Search for the biaxial strain in the (010) plane that brings the density of Ni3IrRu4 (Fmm2) to 12.606 g/cm³, within 0.020 g/cm³, using PET-OMat-S calculations in UPET. The available settings are -3, -2, -1 and 0 %. No runs are possible between or beyond them.

The first calculation, at 0 %, comes out at 12.434 g/cm³. The result is too low, and stretching a crystal usually lowers its density. Moved to -2 % accordingly, which gives 12.756 g/cm³. From a linear estimate the target lies at about -1.1 %. The run at -1 %, as near as is available, gives 12.593 g/cm³. Inside the tolerance, so search finished. Total: three runs.

The table below gives every run, in the order carried out.

```
strain (%)  density (g/cm³)
0                    12.434
-2                   12.756
-1                   12.593
```